This page records a search among 15 crystals of space group P2/m that contain nitrogen for a Debye temperature of 740 K, within 10 K. Each candidate is calculated in turn with PET-OMat-S in UPET 0.3.1. The volume per atom of each candidate, known from earlier calculations, is listed in the table below.

```
candidate   volume per atom (Å³)
ScAl2In3N6                 11.36
ZrHf2MoN4                  11.41
Ca3Mg3N4                   16.18
Hf5TaN6                    11.49
Zr2Hf3CrN6                 11.38
HfTi2VN4                   10.01
HfTi5N6                    10.00
HfTi2NbN4                  10.50
NbCrMo2N4                   9.91
Y4Sc3GaN8                  12.96
TiNbN2                     10.33
HfTi2TaN4                  10.45
HfWMo2N4                   10.53
CrMo3N4                     9.64
Zr2TiCrN4                  10.70
```

The candidates were chosen with the help of a trend seen in earlier results for crystals of space group P2/m that contain nitrogen: where the volume per atom is larger, the Debye temperature is mostly lower.

First, Zr2TiCrN4 is tried, giving 637 K. With the result below the target, CrMo3N4 is calculated next, as its volume per atom of 9.64 Å³ is smaller. This yields 759 K. The linear estimate from the last two results is a volume per atom of about 9.81 Å³. The remaining candidate nearest to that is NbCrMo2N4, at 9.91 Å³, and it gave 741 K. The search is complete at this point. The crystal sought is this one, found after three runs.